What biaxial strain in its plane brings Hf2Se3S (single layer) to the wanted electron affinity

At which biaxial strain in its plane does the electron affinity of Hf2Se3S (single layer) reach 4.991 eV, within 0.008 eV? Calculations with PBE in the unnamed code answer this. Keep in mind that the crystal can be computed at 0, +1.5, +3 and +6 % only.

The search begins with a run at +3 %, which gives 4.946 eV.

The value lies below the target, but from one run we cannot tell which way to move. A run at +6 % gives 4.868 eV.

The linear estimate from the last two runs is about +1.3 %. The closest setting we can use is +1.5 %, and there the result is 4.986 eV.

This meets the target of 4.991 eV within the tolerance, and the search ends.

The runs described so far are summarised in the following table, in the order they were made.

| strain (%) | electron affinity (eV) |
|---|---|
| 3 | 4.946 |
| 6 | 4.868 |
| 1.5 | 4.986 |